Pressure as a means of setting the volume per atom of GeSnO2 (Cmc2_1)

The aim here is to find the pressure for which GeSnO2 (Cmc2_1) has a volume per atom of 14.75 Å³, within 0.09 Å³, using rev-vdW-DF2 calculations in VASP. Runs are limited to 0, 1.5, 3 and 4.5 GPa, and no intermediate settings are available.

The first run, at 3 GPa, gives 15.18 Å³. So far the value is too high. It is known that pressure lowers the volume per atom. The search therefore moves to 4.5 GPa, which gives 14.77 Å³. This lies within the tolerance, and the search is complete after two runs in total.